The question is which biaxial strain in the (0001) plane gives AlN (wurtzite) a strain normal to the plane of 1.0 %, within 0.1 %. Runs at several settings with PBE in SIESTA 5.4.2 answer it. For reference, the available settings are -2, -1, +1 and +2 %, and no others.

At −1 %, the first calculation yields 0.5 %. It is known that a crystal that is stretched in a plane usually gets thinner across it. With the current value too low, the next setting to try is −2 %, which yields 1.0 %. This lies within the tolerance, so the search ends after two runs.